## The maximum zone-centre phonon frequency without LO shift of TlPbI3 (cubic perovskite) as a function of pressure, with a search for a target value

Here I determine, with PBE calculations in Quantum ESPRESSO, the pressure at which TlPbI3 (cubic perovskite) has a maximum zone-centre phonon frequency without LO shift of 124.6 cm⁻¹ within 5.0 cm⁻¹. I can give results for 0, 2, 4 and 6 GPa only, since these are the settings at which runs are possible.

I start at 0 GPa, which gives 72.1 cm⁻¹. The first run uses the setting at one end of the range and gives a value that is too low. Only settings on one side remain, so 2 GPa comes next. It gives 110.2 cm⁻¹. The direction was right, the step too small. At 6 GPa, further on, I get 154.8 cm⁻¹. Drawing a straight line through the last two results, I expect the target at about 3.3 GPa. At 4 GPa, the nearest setting, I get 135.5 cm⁻¹. The closest result I obtained is 135.5 cm⁻¹, for 4 GPa. It is not within the tolerance of the target. The neighbouring settings 2 GPa and 4 GPa bracket 124.6 cm⁻¹, and a straight line between their results crosses it at about 3.1 GPa.

For reference, here are all of these runs in the order in which I carried them out.

```
pressure (GPa)	max. phonon at Γ, no LO shift (cm⁻¹)
0	72.1
2	110.2
6	154.8
4	135.5
```